For Sr2ZrTiO6 (Amm2), the goal is a lattice parameter a of 7.9654 Å within 0.0050 Å, and the pressure that gives it is sought through PET-OMat-S calculations in UPET 0.3.1. Only the settings 0, 2, 4, 6 and 8 GPa were available for the runs.

With the setting at 0 GPa, the first result is 8.0150 Å. The value so far is too high. Since pressure usually shortens the lattice parameters, the next setting is 2 GPa, which gives 7.9886 Å. Linear estimation from the last two runs gives about 3.8 GPa. At 4 GPa, the closest setting available, the result is 7.9633 Å. That result lies close enough to 7.9654 Å, so no further run is needed.